Target: an elastic constant C12 of 146.66 GPa for AlGa2BN4 (P-42m), within 2.00 GPa. The biaxial strain in the (001) plane is varied, and each run is calculated with PBEsol in Quantum ESPRESSO 7.5. Results can be obtained for 0, +0.75, +1.5 and +2.25 %, but not for intermediate or other settings.

At 0 %, the first run yields 160.97 GPa. With the value of the first run too high at the extreme setting, the search can proceed in one direction only. It continues with +1.5 %, giving 132.77 GPa. The last two runs, joined by a straight line, point to about +0.76 %. The nearest setting, +0.75 %, gives 146.74 GPa. The result meets the target of 146.66 GPa within tolerance, so the search stops here, after three runs.